## Finding the biaxial strain in the (001) plane that gives LaAlO3 (Imma) a chosen volume per atom

The goal is the biaxial strain in the (001) plane at which LaAlO3 (Imma) has a volume per atom of 10.66 Å³, to within 0.02 Å³. Each run uses PET-OMat-S in UPET 0.3.1. Runs are possible only at -3, -2, -1 and 0 %.

A first calculation at -2 % gives 10.82 Å³.

So far the result is too high. We know that stretching a crystal usually gives it more volume. That points to -3 %, which gives 10.67 Å³.

This meets the target, 10.66 Å³, within the tolerance. The search took two runs.